The question is at which strain along [001] under uniaxial stress the mean nearest-neighbour distance of SiO2 (P4_2/mnm) reaches 1.7664 Å, within 0.0010 Å. We answer it with r2SCAN+D4 calculations in the unnamed plane-wave code. Runs exist for -1, 0, +1 and +2 %. Those are the only settings we can pick from.

Starting at +2 %, the result is 1.7758 Å. The value so far is too high. We know that stretching a crystal usually moves its atoms apart, so the next setting should lie on the side that corrects this. That points to 0 %, which gives 1.7573 Å. Using a straight line through the two latest runs, we'd expect the target at about +1.0 %. We run the nearest setting, +1 %, and get 1.7665 Å. Since this is within the tolerance of the target value, there is no need for another run.